## Picking one of the crystals that contain oxygen by its shear modulus

Which crystal should we pick? The candidates are 10 crystals that contain oxygen. The goal is a shear modulus of 39 GPa, within 3 GPa. We compute the shear modulus of each candidate separately, with MACE-MPA-0 in MACE 0.3.16.

We already know the volume per atom of every candidate from earlier calculations. Here they are.

```
candidate,structure,volume per atom (Å³)
Mg2Cd2SiGeO8,Imm2,11.4
Ti2GeSnO8,P-1,10.9
GaInCu2O4,P2/m,12.9
MgAlInO4,Imma,11.5
GaInAg2O4,C2/m,14.0
Ca2TiSiO6,P4/mmm,10.5
Ta3RhO8,P2/m,12.1
YGaO3,R3c,11.8
CaAg2O2,C2/c,18.9
LaNbSn2O6,C2/m,16.1
```

We can use a trend seen in crystals that contain oxygen. Those with a larger volume per atom mostly have a lower shear modulus.

The first candidate is MgAlInO4. Its shear modulus comes out at 76 GPa.

Too high, so the next pick has a larger volume per atom. That is GaInAg2O4, at 14.0 Å³, and it comes out at 41 GPa.

So this is the crystal that matches the target of 39 GPa. The search ends.